Using SevenNet-l3i5 in SevenNet 0.13.0, the share of As replaced by P was adjusted from run to run to bring the Debye temperature of InAs (zinc blende) to 256 K, within 5 K. The available settings are limited to 0, 25, 50, 75 and 100 %.

The search begins at 100 %, which yields 318 K.

The first run used a setting at one end of the available range, and its value was too high. Only settings on one side therefore remain, and the next is 75 %, which gives 281 K.

A straight line through the last two runs reaches the target at about 58 %. The nearest available setting is 50 %, which gives 253 K.

That lies close enough to 256 K, and the search stops after three runs.